The question here is which strain along [010] under uniaxial stress brings the minimum direct gap of ZrSeS (C2/m) to 1.377 eV within 0.008 eV, and we address it with HSE06@PBE in GPAW 26.7.0. The calculations start from structures that had already been relaxed with PBE+D3(BJ). Runs were possible at -0.75, 0, +0.75 and +1.5 % and at no other settings, which limits the question to these points.

A first calculation at 0 % gives 1.278 eV. Since the value is too low and one point gives no direction, we try +0.75 % next, which yields 1.330 eV. From the last two runs, a linear estimate puts the target at roughly +1.43 %. At +1.5 %, the closest setting available, the result is 1.378 eV. The result falls within the tolerance, which ends the search after three runs.